## Setting the density of Ti3Al5Co4 (Pm) by adjusting the share of Ti replaced by Nb

At which share of Ti replaced by Nb does Ti3Al5Co4 (Pm) attain a density of 6.6 g/cm³ within 0.1 g/cm³? I address this question with PBEsol in the unnamed plane-wave code. Calculations were feasible at 0, 33.3, 66.7 and 100 % and at no other setting.

At 0 %, the first calculation yields 5.4 g/cm³. My first result, obtained at one limit of the settings, was below the target. With only one direction left to explore, I ran 66.7 % next and obtained 6.2 g/cm³.

Since the previous step went the right way but not far enough, the next run is at 100 %. The result is 6.6 g/cm³. This matches the target of 6.6 g/cm³ within the tolerance, so I stopped the search after three runs.